A search over biaxial strain in the (0001) plane for a target mean nearest-neighbour distance in MnGeO3 (R3c)

For MnGeO3 (R3c), we look for the biaxial strain in the (0001) plane that gives a mean nearest-neighbour distance of 1.9203 Å, accepting a deviation of 0.0010 Å. The runs are done with MACE at the MACE-MPA-0 level. The runs can only be carried out at the following settings: -3.6, -2.4, -1.2 and 0 %.

At 0 %, the first calculation gives 1.9495 Å. Known from physics: stretching a crystal usually moves its atoms apart. With the current value too high, the search moves to −2.4 % and obtains 1.9293 Å.

The last two runs, joined by a straight line, point to roughly −3.5 %. At −3.6 %, the nearest setting available, the result is 1.9201 Å. The result is within the tolerance, which completes the search. In total we made three runs.